At which strain along [11-20] under uniaxial stress does the transverse strain of TiTaAlC (R3m) come to 0.60 %, within a tolerance of 0.07 %? This is established through calculations with PET-MAD-S 1.6 using UPET 0.3.1. Only the settings -3, -1.5, +1.5 and +3 % are accessible to calculation.

The starting point is +1.5 %, which gives -0.44 %. The result so far is too low. The relation that a crystal that is stretched in one direction usually shrinks across it determines the side on which the search continues, and the calculation at -1.5 % yields 0.30 %. Drawing a straight line through the two most recent runs gives an estimate of about -2.7 %. Of the available settings, -3 % lies nearest, and the run there gives 0.62 %. The value falls within the accepted tolerance, which brings the search to an end after three runs.